Calculations with PBEsol in the unnamed code are used to answer one question: at which biaxial strain in the (010) plane does LaAg2 (Imma) reach a density of states near the Fermi level of 0.887 states/eV per atom, within 0.005 states/eV per atom? The available settings are limited to 0, +1, +2 and +3 %. Other settings cannot be computed.

A first calculation at 0 % gives 0.820 states/eV per atom. The opening run, at one extreme of the settings, fell short of the target. Because of this, only settings on one side are left. We try +1 % next and obtain 0.848 states/eV per atom. The last two runs define a straight line. It meets the target at about +2.4 %, so we take the nearest setting, +2 %. The result is 0.875 states/eV per atom. Still short of the target, we push on in the same direction. At +3 % the value is 0.902 states/eV per atom. The settings +2 % and +3 % are neighbours, and the target of 0.887 states/eV per atom lies between their results. Neither result is within the tolerance, though. The closest is +2 %, with 0.875 states/eV per atom. A straight line between the two results reaches the target at about +2.4 %.